The biaxial strain in the (11-20) plane is varied until the density of CoPdSO (R3m) equals 7.13 g/cm³ to within 0.01 g/cm³. Each run is a calculation with PBEsol in Quantum ESPRESSO. Runs can be carried out at -2, -1, 0, +1 and +2 % only.

Starting at 0 %, the value obtained is 7.06 g/cm³.
The present value is too low. As stretching a crystal usually lowers its density, the appropriate next setting is -2 %. The calculation at this setting gives 7.19 g/cm³.
Fitting a straight line to the two most recent runs gives an estimate of about -1.1 %. The nearest setting that can be used is -1 %, where the result is 7.13 g/cm³.
With 7.13 g/cm³ at -1 %, the target is reached, and no further runs are required.